Setting the volume per atom of Li2Ga (Cmcm) by biaxial strain in the (010) plane

At what biaxial strain in the (010) plane does the volume per atom of Li2Ga (Cmcm) reach 15.567 Å³, within 0.010 Å³? Calculations with PBEsol in GPAW answer this. Calculations can be done for 0, +0.5, +1 and +1.5 % and for no other setting.

The first run, at 0 %, gives 15.317 Å³. The result is too low, and stretching a crystal usually gives it more volume. So +0.5 % is the next setting. It yields 15.393 Å³. The linear estimate from the last two runs is about +1.64 %. We take +1.5 %, the nearest available, and obtain 15.563 Å³. Close enough to the target of 15.567 Å³. The search ends after three runs.